Of 11 crystals of four elements, one was sought with a band gap of 4.287 eV, within 0.200 eV. The band gap was calculated candidate by candidate, using mBJ in VASP 6.6.1. The crystal structures had been relaxed with PBEsol before these calculations.

Candidates, with their mean atomic mass already known:

```
candidate          mean atomic mass (u)
Sc2GaIn3N6 (Cm)                      49
ScGa2InO6 (Cm)                       40
LuCuIN (P3m1)                        95
ScGaCu2O4 (C2/m)                     38
Mg6TeSeS4 (P3)                       40
ScZn2Al3O8 (R-3m)                    27
ScGa2InO6 (P3m1)                     40
YScSi2O7 (C2)                        27
AlAgPt3O8 (R3m)                      65
Mg2TiSnO6 (R3)                       31
SiGe2SnO8 (C2)                       35
```

Earlier results for crystals of four elements showed that those with a higher mean atomic mass mostly had a smaller band gap. This guided the choice of candidates.

Started with LuCuIN, which gave 2.019 eV. Since the value was too low, the next candidate needed a lower mean atomic mass. AlAgPt3O8, at 65 u, was run and gave 1.539 eV. The run on AlAgPt3O8 did not follow the rule of thumb and took the result away from the target. Other factors besides the mean atomic mass were at work. The search went on. Result too low. Moved to a lower mean atomic mass with Mg2TiSnO6 (31 u): 4.437 eV. Its result lay within the tolerance, so this was the crystal looked for. The search ended after three runs.